# Crystals that contain platinum screened for a target volume per atom

The aim is to identify, among 13 crystals that contain platinum, one whose volume per atom equals 14.096 Å³ within 0.200 Å³. Each candidate is calculated separately in VASP using PBEsol.

The following table lists the candidates together with their mean atomic mass, which is already known.

| candidate | structure | mean atomic mass (u) |
|---|---|---|
| HfCoPtSi2 | Cmme | 97.7 |
| V6FePt | Pm-3 | 69.6 |
| Mn3Cr3Pt2 | P-6m2 | 88.9 |
| Sr2NiPtO6 | P-3m1 | 52.5 |
| CoNiPt2Si2 | R3m | 94.0 |
| Li3Fe3PtO8 | R-3m | 34.1 |
| CoCu3Pt4O8 | R-3m | 72.4 |
| PdPtSiSn | Pmc2_1 | 112.1 |
| Fe2NiPt | P4/mmm | 91.4 |
| TaPtIrW | Pmm2 | 188.0 |
| Ni4Pt3RuSi8 | Pm | 71.6 |
| Al2Pt9Ge | P-3m1 | 156.9 |
| Co2NiPt | I4/mmm | 92.9 |

In earlier results for crystals that contain platinum, those with a higher mean atomic mass have, for the most part, a larger volume per atom. The selection of candidates takes this into account.

1. CoNiPt2Si2 is taken as the starting candidate, and its volume per atom is found to be 13.452 Å³.
2. This lies below the target. With its higher mean atomic mass of 112.1 u, PdPtSiSn is calculated next and gives 17.153 Å³.
3. From the last two results, a linear estimate suggests a mean atomic mass of about 97.1 u. The nearest candidate still available is HfCoPtSi2, with a mean atomic mass of 97.7 u. It returns 14.228 Å³.

The result is within the tolerance, and the search ends with this crystal.